Which of 9 crystals that contain iron has a formation energy of -0.5508 eV/atom, to within 0.0100 eV/atom? We calculate the formation energy one candidate at a time with PET-OMat-S+D3(BJ) in UPET 0.3.1. The table below lists the volume per atom of each candidate, taken from earlier calculations.

| candidate | structure | volume per atom (Å³) |
|---|---|---|
| TaFeSb | half-Heusler | 17.057 |
| NbFeSb | half-Heusler | 17.093 |
| FeS2 | Pnnm | 13.171 |
| FeSeS | P2/m | 14.716 |
| Fe2Si3 | P-4c2 | 11.634 |
| FeSe2 | Pnnm | 16.047 |
| VFeSb | half-Heusler | 15.600 |
| Ga3Fe | P4_2/mnm | 15.576 |
| FeSeS | P2_12_12 | 14.681 |

Earlier results for crystals that contain iron show that those with a larger volume per atom mostly have a higher formation energy. This guides the choice of candidates.

1. The search begins with FeSeS (P2_12_12). Its calculated formation energy is -0.5663 eV/atom.
2. Too low, so we pick a larger volume per atom. For FeSeS (P2/m), with 14.716 Å³, we get -0.5567 eV/atom.

With -0.5567 eV/atom, FeSeS (P2/m) meets the target of -0.5508 eV/atom, after two runs.